## Finding the strain along [110] under uniaxial stress that gives AlAgTe2 (I-42d) a target mean nearest-neighbour distance

We search for the strain along [110] under uniaxial stress that brings the mean nearest-neighbour distance of AlAgTe2 (I-42d) to 2.6762 Å within 0.0002 Å, using r2SCAN+SOC in the unnamed code. Runs are available at -1.6, -0.8, 0, +0.8 and +1.6 % and at no other setting.

We start at +0.8 % and obtain 2.6767 Å.
With the value too high, the study turns to the side that the physics favours, because stretching a crystal usually moves its atoms apart. It runs 0 % and obtains 2.6762 Å.
That meets the target of 2.6762 Å within the tolerance, and the search stops after two runs.